Which of 12 crystals of space group Cmmm has a formation energy of −2.889 eV/atom, within 0.100 eV/atom? The formation energy is calculated with SevenNet-l3i5 in SevenNet, one candidate at a time. From earlier calculations, the candidates have the following mean nearest-neighbour distances:

```
candidate	mean nearest-neighbour distance (Å)
MnFe3	2.44
NbMoSe4	2.56
HfTiTa2O8	2.03
TaAlO4	1.95
ZnCdO2	2.05
Pd2Pt	2.77
NbBiN2Cl2	2.26
MgZnBr4	2.59
LuTaO4	2.03
CaHgF4	2.29
NbRu3O8	1.99
PtIr	2.72
```

Among crystals of space group Cmmm, earlier results link a larger mean nearest-neighbour distance to a higher formation energy in most cases. The search uses this.

First calculated is PtIr: 0.176 eV/atom. The value exceeds the target, which points to a smaller mean nearest-neighbour distance. NbRu3O8, with 1.99 Å, gives −1.381 eV/atom. A smaller mean nearest-neighbour distance should lower the result, so TaAlO4 (1.95 Å) follows and gives −2.870 eV/atom. This crystal is the one sought, and the search ends.